# Candidates among crystals that contain calcium for a wanted mean nearest-neighbour distance

Here is how I searched 15 crystals that contain calcium for a mean nearest-neighbour distance of 2.499 Å, within 0.040 Å. The runs used SevenNet-0 in SevenNet 0.13.0, one candidate at a time. Here are the candidates with their known mean atomic masses:

```
candidate,mean atomic mass (u)
Ca2CeWS6 (P4/mmm),59.65
Ba2CaZr3O9 (P-3m1),48.83
Ca3PbO (Pm-3m),68.69
CaMgCrO4 (I4mm),25.77
SrCaCu2Bi4 (P4mm),136.34
CaZnO2 (P3m1),34.36
CaPtO3 (Cmcm),56.63
Sr2Ca2Sb2O (Imm2),73.56
CaMgAsBr (Pmm2),54.80
Ca2PdCl2O2 (I4/mmm),41.35
Ca2InAgO4 (P4/mmm),45.86
CaMg2Sb2 (P-3m1),66.44
SrCaTaGaO6 (I-4),47.44
CaRh2P2 (I4/mmm),61.57
CaTa2SnO7 (Imma),57.52
```

For crystals that contain calcium, earlier results show a clear trend. A higher mean atomic mass usually means a larger mean nearest-neighbour distance. So I picked candidates with that in mind.

CaMgCrO4 came first, with a result of 1.955 Å. That falls short. A crystal with a higher mean atomic mass should help, so I ran CaMg2Sb2, whose mean atomic mass is 66.44 u. It gave 2.954 Å. A straight line through the two latest results hits the target at a mean atomic mass of about 47.92 u. The best match left is SrCaTaGaO6, at 47.44 u, and it gave 2.105 Å. A straight line through the last two results puts the target at a mean atomic mass of about 56.26 u. Of those left, CaPtO3 comes nearest, at 56.63 u. It gave 2.105 Å. The value was too low, so the next candidate needed a higher mean atomic mass. CaRh2P2 has 61.57 u. Its result was 2.507 Å. That matches 2.499 Å within the tolerance. This is the one. It took five runs.